## Share of N replaced by C as a control on the density of Ta2N (P-31m)

Using PBE in ABINIT, the share of N replaced by C is varied until the density of Ta2N (P-31m) lies within 0.030 g/cm³ of 15.454 g/cm³. Only the settings 0, 33.3, 66.7 and 100 % were available for the runs.

A first run is made at 100 % and gives 14.846 g/cm³.

With the first setting already at the limit of the range and its result too low, every remaining candidate lies on one side. Next in line is 66.7 %, with a result of 15.062 g/cm³.

According to a straight line through the two latest runs, the target should be met near 6 %. The nearest setting, 0 %, gives 15.450 g/cm³.

That result lies close enough to 15.454 g/cm³, so no further run is needed.

For reference, each run described above appears in the following table, in order of execution.

| share replaced (%) | density (g/cm³) |
|---|---|
| 100 | 14.846 |
| 66.7 | 15.062 |
| 0 | 15.450 |